Which of 10 crystals of space group P6_3/mmc has a minimum direct gap of 0.6 eV, within 0.1 eV? Candidates were calculated one after another with HSE06 in the unnamed plane-wave code. For the geometries, we relied on an earlier relaxation with r2SCAN. Already known for all candidates, the mean atomic mass is shown below.

| candidate | mean atomic mass (u) |
|---|---|
| Ge | 72.6 |
| YNbN2 | 52.5 |
| MgMoN2 | 37.1 |
| SrTiO3 | 36.7 |
| AlCuO2 | 30.6 |
| CsYO2 | 63.5 |
| AlCuS2 | 38.7 |
| LiScO2 | 21.0 |
| AlCuSe2 | 62.1 |
| CaCuN | 39.2 |

Guided by earlier results for crystals of space group P6_3/mmc, candidates were chosen on the basis that a higher mean atomic mass mostly goes with a smaller minimum direct gap among them. The first candidate, YNbN2, gives a minimum direct gap of 0.8 eV. With the value above the target, we turned to AlCuSe2, whose mean atomic mass is higher at 62.1 u, giving 2.1 eV. For AlCuSe2, the value departs from the target despite the rule of thumb, showing that the mean atomic mass is not all that matters. We proceeded with the search. Next, Ge was chosen for its higher mean atomic mass of 72.6 u, since the previous value was too high. It yields 0.6 eV. This crystal is therefore the one sought, and the search ended after three runs.